Shear strain between [001] and [100] and the mean nearest-neighbour distance of TaCo2Mo (Cmmm)

The question here is at which shear strain between [001] and [100] the mean nearest-neighbour distance of TaCo2Mo (Cmmm) comes within 0.001 Å of 2.598 Å. I answered it with PBEsol calculations in Quantum ESPRESSO. My runs can be set up at 0, +1.2, +2.4 and +3.6 % and nowhere else.

The first run, at 0 %, gives 2.622 Å. The first run was at an extreme setting and gave a value that was too high. Only settings on one side of it remain, so I continued with +2.4 %, which gives 2.606 Å. Drawing a straight line through the last two points puts the target at about +3.6 %. At +3.6 %, the closest available setting, the result is 2.598 Å. This is within the tolerance, so I ended the search here.